Which pressure puts the mean nearest-neighbour distance of TaVO5 (P2/m) at 1.861 Å, allowing 0.001 Å either way? Runs with MACE-MPA-0 in MACE provide the answer. Runs were possible at a fixed set of values, namely 0, 2.5, 5 and 10 GPa.

The search begins at 0 GPa, which gives 1.870 Å. So far the value is too high. Physics tells us that pressure usually brings the atoms closer together. That points the search toward 2.5 GPa. The run there gives 1.866 Å. By a linear estimate, the target lies near 5.6 GPa. The next run uses the closest setting, 5 GPa. It returns 1.864 Å. Drawing a straight line through the last two results points to about 8.8 GPa. The closest setting we can use is 10 GPa. It gives 1.861 Å. It lies within the tolerance of the target. No further run is needed.

All of the calculations described so far appear below. They are listed in the order they were run.

| pressure (GPa) | mean nearest-neighbour distance (Å) |
|---|---|
| 0 | 1.870 |
| 2.5 | 1.866 |
| 5 | 1.864 |
| 10 | 1.861 |